## Biaxial strain in the (100) plane as a means of setting the minimum direct gap of AlB3N4 (P-4m2)

Calculations with PBE+D3(BJ), run in VASP, are used to locate the biaxial strain in the (100) plane at which the minimum direct gap of AlB3N4 (P-4m2) comes to 3.371 eV, with a tolerance of 0.020 eV. Calculations are available at -2.25, -1.5, -0.75 and 0 % and at no other settings.

A first calculation is made at 0 % and returns 3.473 eV. The first run was placed at one end of the range of settings, and its result came out too high. Only settings on one side are left to try, so the search moves to −1.5 %, which gives 3.269 eV. A straight line through the last two runs reaches the target at about −0.75 %. The nearest available setting is −0.75 %, which gives 3.380 eV. Since this falls within the tolerance, the search is complete.